Adjusting pressure to reach a chosen density in Ba2Hf2Te3Se3 (P-6m2)

For Ba2Hf2Te3Se3 (P-6m2), I searched for the pressure that brings the density to 6.61 g/cm³ ± 0.03 g/cm³. All runs used PBE in VASP 6.6.1. The available settings are limited to 0, 1, 2, 3 and 4 GPa, and I have no runs at any other value.

I began with a run at 4 GPa, which gave 7.09 g/cm³. The value so far is too high. Since pressure raises the density, I moved to 3 GPa, which gave 6.95 g/cm³.

A straight line through the last two runs reaches the target at about 0.6 GPa. The nearest available setting is 1 GPa, which gave 6.62 g/cm³. At 1 GPa I obtained 6.62 g/cm³, which meets the target. In total I needed three runs.